### Matching a wanted volume per atom across crystals that contain silicon

Calculations with r2SCAN+D3(BJ) in VASP, one candidate at a time, look for a volume per atom of 27.730 Å³ within 1.000 Å³ among 15 crystals that contain silicon. The candidates with their known mean atomic mass:

```json
[
  {"candidate": "SiO2", "structure": "CdI2 type", "mean atomic mass (u)": 20.0},
  {"candidate": "SiP2", "structure": "Pbam", "mean atomic mass (u)": 30.0},
  {"candidate": "SiPbC2", "structure": "P6_3mc", "mean atomic mass (u)": 64.8},
  {"candidate": "ZrSi3S8", "structure": "C2/m", "mean atomic mass (u)": 36.0},
  {"candidate": "SiGeS4", "structure": "I4_1/a", "mean atomic mass (u)": 38.2},
  {"candidate": "SiSbTe3", "structure": "R-3", "mean atomic mass (u)": 106.5},
  {"candidate": "SnSiO4", "structure": "Cmmm", "mean atomic mass (u)": 35.1},
  {"candidate": "SiSeS", "structure": "P2/m", "mean atomic mass (u)": 46.4},
  {"candidate": "Si2Sn", "structure": "P6/mmm", "mean atomic mass (u)": 58.3},
  {"candidate": "Sr2Si", "structure": "antifluorite", "mean atomic mass (u)": 67.8},
  {"candidate": "SiO2", "structure": "P4_2/mnm", "mean atomic mass (u)": 20.0},
  {"candidate": "YbSi", "structure": "Cmcm", "mean atomic mass (u)": 100.6},
  {"candidate": "SiGeBi2Te6", "structure": "P31m", "mean atomic mass (u)": 128.4},
  {"candidate": "Si4TeS7", "structure": "P1", "mean atomic mass (u)": 38.7},
  {"candidate": "SiSeS", "structure": "P3m1", "mean atomic mass (u)": 46.4}
]
```

For crystals that contain silicon, earlier results link a higher mean atomic mass mostly to a larger volume per atom. The choice of candidates follows this. SiO2 (CdI2 type) first. Its volume per atom comes out as 9.307 Å³. Since the result falls short, the next pick has a higher mean atomic mass: YbSi at 100.6 u, yielding 22.430 Å³. Since the target is undershot, the next candidate is SiGeBi2Te6, whose mean atomic mass is higher at 128.4 u, and it returns 33.872 Å³. A straight line through the last two results puts the target at a mean atomic mass of about 113.5 u. Nearest among those left is SiSbTe3 (106.5 u), giving 32.349 Å³. Search ended without a match after four runs. The results so far and the search rule place the wanted mean atomic mass between 100.6 u and 106.5 u, but no untried candidate falls in that range. Closest result: SiSbTe3, with 32.349 Å³.